This page records a search among 12 point defects in crystals that contain aluminium for a substitution energy of 2.3 eV (tolerance 0.1 eV). Each candidate was calculated individually with MACE-MPA-0 as implemented in MACE 0.3.16. Earlier calculations provide the change in volume per atom for every candidate, as given in the following table.

\begin{tabular}{lrrr}
\hline
candidate & crystal structure & defect & change in volume (\%) \\
\hline
Zn3Al2S6 & R3 & As-doped, cell of 33 atoms & 1.234 \\
TaAlCo2 & Heusler & Ir-doped, cell of 32 atoms & 1.225 \\
AlCo & CsCl type & Ni-doped, cell of 32 atoms & 0.270 \\
Al2Cu & antifluorite & Zn-doped, cell of 24 atoms & 1.046 \\
TiAl & P4/mmm & Pb-doped, cell of 32 atoms & 1.631 \\
Al4AsP3 & R3m & C-doped, cell of 32 atoms & -3.609 \\
Al3In3As5P & P3m1 & Zn-doped, cell of 36 atoms & 0.542 \\
Ga3AlN4 & P3m1 & P-doped, cell of 32 atoms & 4.157 \\
ScAlIn2O6 & R3 & Cd-doped, cell of 40 atoms & 4.104 \\
ZnAl2O4 & spinel & Ga-doped, cell of 28 atoms & -1.279 \\
Al5Co2 & P6\_3/mmc & Si-doped, cell of 28 atoms & -0.542 \\
AlSb & wurtzite & Zn-doped, cell of 36 atoms & 0.094 \\
\hline
\end{tabular}

Among point defects in crystals that contain aluminium, a larger change in volume per atom has in earlier results mostly gone together with a higher substitution energy, and the search makes use of this.

1. Starting with Cd-doped ScAlIn2O6, the result is 5.9 eV.
2. As the result exceeds the target, the search moves to a smaller change in volume per atom. The next candidate, Zn-doped AlSb (0.094 %), yields 0.2 eV.
3. The last two results define a straight line. It reaches the target at a change in volume per atom of about 1.571 %. Among those left, Pb-doped TiAl is closest, at 1.631 %, and gives 1.3 eV.

No untried candidate has a change in volume per atom in the range from 1.631 % to 4.104 %, which is where the results so far and the guiding rule place the wanted crystal. The search therefore stops here. The nearest value obtained was 1.3 eV, for Pb-doped TiAl.